### Selecting from crystals that contain tin by volume per atom

Task: find which of 10 crystals that contain tin had a volume per atom of 17.12 Å³, within 0.60 Å³. The volume per atom was calculated with PET-OMAD-S in UPET, one candidate at a time.

Before the runs, the mean atomic mass of all candidates was available, as follows.

| candidate | mean atomic mass (u) |
|---|---|
| SnSiO4 (Pmmm) | 35 |
| Si5Ge2SnC4 (P3m1) | 38 |
| Ge2SnPbBi4Te10 (P1) | 144 |
| ZrSnN2 (Ima2) | 59 |
| AuSn8Sb (C222) | 127 |
| SnPbSeS (P2_1/m) | 109 |
| SnPb4Se5 (R-3m) | 134 |
| In2AgSn2 (I4/mmm) | 115 |
| Nb2Ge2SnC (I-4m2) | 77 |
| Cd2SnS3 (P-3m1) | 73 |

Previous results for crystals that contain tin had shown that the volume per atom was mostly larger where the mean atomic mass was higher. This was used to pick candidates. The search began with AuSn8Sb. Result: 26.59 Å³. The last result was above the target. Next was Cd2SnS3, chosen for its lower mean atomic mass of 73 u, and it gave 20.95 Å³. From a straight line through the last two points, the target lay at a mean atomic mass of about 36 u. SnSiO4, at 35 u, was the closest match left, and it gave 10.12 Å³. The last two results, joined by a straight line, placed the target near a mean atomic mass of 60 u. The nearest candidate left, ZrSnN2 at 59 u, was run next and gave 16.96 Å³. The value fell within the tolerance, so the search ended with this crystal.